Finding a crystal with a target electronic permittivity among crystals that contain cadmium

Here we search among 9 crystals that contain cadmium for a crystal with an electronic permittivity of 4.360, give or take 0.070. Each candidate is calculated separately with AK13 in VASP. It is important to know that the atomic positions and cell shapes came from an earlier relaxation with r2SCAN. The minimum direct gap of each candidate is already known from earlier calculations, and the table below lists it.

| candidate | structure | minimum direct gap (eV) |
|---|---|---|
| NaCdAgSiS4 | I-4 | 3.22 |
| CdCuAgSiS4 | I-4 | 1.97 |
| CdCN2 | R-3m | 4.11 |
| CdCu2SiSeS3 | Cm | 1.81 |
| CdSiO3 | R-3 | 3.67 |
| Ca2CdO3 | P-3m1 | 3.86 |
| LiCdAgSiS4 | I-4 | 3.20 |
| CdSnO3 | R-3 | 2.46 |
| HfCdO3 | R-3 | 4.50 |

We can let earlier results guide the search. Among crystals that contain cadmium, those with a larger minimum direct gap have mostly shown a lower electronic permittivity.

The first candidate is CdSiO3, and the calculation gives an electronic permittivity of 3.572.

That falls short of the target, so we move to a smaller minimum direct gap and calculate LiCdAgSiS4 (3.20 eV). The result is 4.407.

We have found a suitable crystal: LiCdAgSiS4, with 4.407, after two runs in total.